Finding the pressure that gives TiC (rock salt) a chosen density

Here we want to know what pressure brings the density of TiC (rock salt) to 5.179 g/cm³, within a tolerance of 0.007 g/cm³. Each step is a calculation with LDA using CP2K. Before you choose, check which settings are available. The calculations exist only for 0, 2, 4 and 8 GPa.

As a first run, we take 0 GPa. This gives 5.156 g/cm³. So far the value is too low. Since pressure raises the density, the next setting should lie on the side this points to, so we try 4 GPa. It gives 5.226 g/cm³.

Next, we draw a straight line through the last two points. It meets the target near 1.3 GPa, so we run at 2 GPa, the closest setting, and get 5.191 g/cm³. The search ends without a match. The target of 5.179 g/cm³ lies between the results for 0 GPa and 2 GPa, which are neighbouring settings, but neither result is within the tolerance. The closer one is 2 GPa, with 5.191 g/cm³. A straight line between the two results reaches the target at about 1.3 GPa.

To keep track of what we did, the next table gathers each run in the order it was made.

```
pressure (GPa)  density (g/cm³)
0                         5.156
4                         5.226
2                         5.191
```